### Screening crystals that contain nitrogen for a target density of states near the Fermi level

To find which of 9 crystals that contain nitrogen has a density of states near the Fermi level of 0.263 states/eV per atom within 0.010 states/eV per atom, I calculated the density of states near the Fermi level for one candidate at a time with HSEsol in the unnamed plane-wave code. The crystal structures were relaxed beforehand with r2SCAN, not with the method used for these values. The table below gives the known mean atomic mass of each candidate.

```
candidate	structure	mean atomic mass (u)
ZrV3N4	I4/mmm	37.5
MgSc2N	P6_3/mmc	32.1
ZrNb3N4	I4/mmm	53.2
Hf2AlN	P6_3/mmc	99.5
ZrTi3N4	I4/mmm	36.4
ZrHfRuN3	P3m1	68.8
ZrHfTiN3	P3m1	59.9
ZrHf3N4	I4/mmm	85.3
Y4TaN5	I4	60.7
```

A rule of thumb from earlier work on crystals that contain nitrogen: where the mean atomic mass is higher, the density of states near the Fermi level is mostly lower. This guides the choice here. The first candidate is ZrV3N4, and its density of states near the Fermi level comes out at 0.605 states/eV per atom. That is too high, so the next candidate should have a higher mean atomic mass: ZrHf3N4, with 85.3 u. It gives 0.259 states/eV per atom. So this crystal is the one, found after two runs.